To find out at which isotropic strain the width of the top valence band of CdTe (zinc blende) equals 2.16 eV to within 0.02 eV, a series of PBEsol calculations was run in the unnamed plane-wave code. Only the settings -2, -1.5, 0, +1 and +2 % were available for the runs.

I started with a run at 0 %, which gives 2.21 eV.

This value is higher than the target, and to find out which way to go a second run was made at +1 %, which gives 2.09 eV.

Neither 0 % nor +1 % meets the tolerance, although the target of 2.16 eV lies between their results and the two settings are neighbours. The closest result is 2.21 eV, from 0 %. Drawing a straight line between both results gives about +0.42 % for the target.